Here we search for the share of Ge replaced by Ga at which the density of Ni3Ge (Cu3Au type) equals 9.086 g/cm³ to within 0.008 g/cm³, using PET-OMat-S in UPET. Calculations are only available at the following settings: 0, 33.3, 66.7 and 100 %.

Our first run is at 100 % and gives 8.936 g/cm³.

A first run at the outermost setting gave a value that was too low. The only way to go from there is toward the other end, so we tried 66.7 % next and got 8.990 g/cm³.

From a straight line through the two latest points, the target should lie near 8 %. At 0 %, the nearest available setting, we get 9.089 g/cm³.

That is inside the tolerance for a target of 9.086 g/cm³, so we stop after three runs.